To find the crystal among 14 crystals of space group R-3m whose elastic constant C33 is 47.77 GPa, within 10.00 GPa, the candidates were calculated one by one with UPET 0.3.1 at the PET-MAD-S 1.6 level.

The table below gives the mean nearest-neighbour distance for each candidate, taken from earlier calculations.

| candidate | mean nearest-neighbour distance (Å) |
|---|---|
| LuYSe2F2 | 2.563 |
| Cd2SeS | 2.765 |
| ZnSnSe2 | 2.769 |
| Ta2Nb2MoC5 | 2.219 |
| Li4AuF5 | 2.062 |
| ZnPbSe2 | 2.795 |
| ZnGeN2 | 2.077 |
| SnPb6S7 | 2.976 |
| ScGaSb2 | 2.900 |
| In4AuIr | 2.747 |
| ZnGeSe2 | 2.707 |
| LiSbTe2 | 3.029 |
| Sc3AlN4 | 2.176 |
| RuMoN2 | 2.148 |

The choice of candidates was guided by earlier results for crystals of space group R-3m, which show that those with a larger mean nearest-neighbour distance mostly have a lower elastic constant C33.

The first candidate is ZnGeSe2, whose elastic constant C33 comes out as 115.32 GPa.

Because the last result is too high, ScGaSb2 was taken next, as its mean nearest-neighbour distance of 2.900 Å is larger, and the calculation gives 99.48 GPa.

The result is too high, which points to a larger mean nearest-neighbour distance. The next candidate is therefore LiSbTe2, with a mean nearest-neighbour distance of 3.029 Å, and it gives 47.21 GPa.

This meets the target of 47.77 GPa within the tolerance, so the search ends with this crystal after three runs.